Tuning NiPtSi (half-Heusler) to a set volume per atom through the biaxial strain in the (110) plane

The volume per atom of NiPtSi (half-Heusler) depends on the biaxial strain in the (110) plane. Which biaxial strain in the (110) plane gives 14.12 Å³, within 0.02 Å³? SevenNet-0 calculations in SevenNet 0.13.0 are used to find out. Runs are available only at -3, -1.5, 0, +1.5 and +3 %.

The first run is at 0 %. It gives 14.24 Å³. Current value: too high. It is known that stretching a crystal usually gives it more volume. That points to -3 %, which gives 13.95 Å³. The last two runs, joined by a straight line, point to about -1.2 %. The closest available setting is -1.5 %, which gives 14.11 Å³. That is close enough to 14.12 Å³. Search done after three runs.